Identifying a crystal with the required maximum atomic spin moment among crystals of space group Pmmm

From a set of 11 crystals of space group Pmmm, a crystal with a maximum atomic spin moment of 0.39 μB is sought, with a tolerance of 0.08 μB. The maximum atomic spin moment is computed for one candidate at a time using WC in FLEUR. The atomic positions and cell parameters were fixed at the result of a preceding relaxation with PBEsol.

Values of the density of states near the Fermi level from earlier calculations are available for each candidate and are shown in the table below.

| candidate | DOS within 0.2 eV of the Fermi level (states/eV per atom) |
|---|---|
| Fe2CoPt | 1.1 |
| FeNiPdPt | 0.9 |
| FeNi5 | 1.1 |
| SrCaCo2O5 | 0.6 |
| Fe3Co3Ni2 | 1.0 |
| Mn2AlAu | 0.8 |
| AlCoNiPt | 1.0 |
| MnInNiRh | 0.4 |
| Fe2Ni4PdPt | 0.8 |
| AlRhRu | 1.3 |
| CoNiCuPt | 1.3 |

For crystals of space group Pmmm, previous results indicate that the maximum atomic spin moment is mostly smaller where the density of states near the Fermi level is higher. The next candidate is chosen on this basis.

For FeNiPdPt, the first crystal considered, the calculation gives 3.14 μB.

As the result is too high, a candidate with a higher density of states near the Fermi level is taken next. For AlRhRu (1.3 states/eV per atom), the calculation gives 0.35 μB.

This crystal meets the criterion, and no further candidates need to be examined.